Selecting a crystal by shear modulus among crystals that contain oxygen

Which of 11 crystals that contain oxygen has a shear modulus of 38 GPa, within 3 GPa? The shear modulus is calculated with SevenNet-0 in SevenNet, one candidate at a time. Values of the formation energy from earlier calculations are collected below for all candidates.

<table>
<tr><th>candidate</th><th>structure</th><th>formation energy (eV/atom)</th></tr>
<tr><td>SiSnPb2O6</td><td>R-3</td><td>-1.64</td></tr>
<tr><td>Ba2ScTaO6</td><td>P4/mmm</td><td>-3.18</td></tr>
<tr><td>YInO3</td><td>R32</td><td>-2.56</td></tr>
<tr><td>LaSc2BiO6</td><td>P-3m1</td><td>-2.93</td></tr>
<tr><td>BaTiO3</td><td>cubic perovskite</td><td>-3.13</td></tr>
<tr><td>Mg3Zn3Cd2O8</td><td>Cm</td><td>-1.78</td></tr>
<tr><td>LaLu5Al2O12</td><td>Cm</td><td>-3.51</td></tr>
<tr><td>Al3InO6</td><td>R3</td><td>-2.62</td></tr>
<tr><td>Ge3Se4O2</td><td>P1</td><td>-0.61</td></tr>
<tr><td>Zn2Al2CdO6</td><td>R3m</td><td>-1.99</td></tr>
<tr><td>Sr3ZrRuO7</td><td>I4mm</td><td>-2.55</td></tr>
</table>

Guiding the choice here is a trend from earlier results for crystals that contain oxygen, in which a higher formation energy mostly comes with a lower shear modulus.

The first candidate is YInO3, with a shear modulus of 55 GPa.

Too high. Next comes Zn2Al2CdO6, whose formation energy is higher at -1.99 eV/atom, and it gives 38 GPa.

This is within the tolerance of the target, so this crystal is the one sought.